Calculations with CHGNet 0.3.0 in the chgnet package, one candidate at a time, are to find which of 11 crystals that contain hafnium has a Debye temperature of 541.88 K within 9.00 K. Earlier calculations supply the mean nearest-neighbour distance of the candidates, which the table below collects.

```
candidate          structure  mean nearest-neighbour distance (Å)
HfTi2VO8                Pmmm                                1.977
Sr3HfVO7                I4mm                                2.130
Hf2TiTaO8                 P2                                2.013
ZrHfNbMoO8                P2                                2.039
HfWSi2O8                  Pm                                1.883
HfO2                P4_2/mnm                                2.097
Sr2HfMnO6             P4/mmm                                2.124
HfTiNi2O6                 R3                                1.980
HfCo               CsCl type                                2.737
BaCaHf2O6               Pmm2                                2.186
HfPbO3      cubic perovskite                                2.249
```

For crystals that contain hafnium, earlier results show that a larger mean nearest-neighbour distance mostly goes with a lower Debye temperature, and this guides the choice.

First, HfO2 is calculated, giving 434.06 K. Since the result is too low, HfTi2VO8 is taken next, with its smaller mean nearest-neighbour distance of 1.977 Å. It gives 542.04 K. This is the crystal in question, and no further candidates need be examined.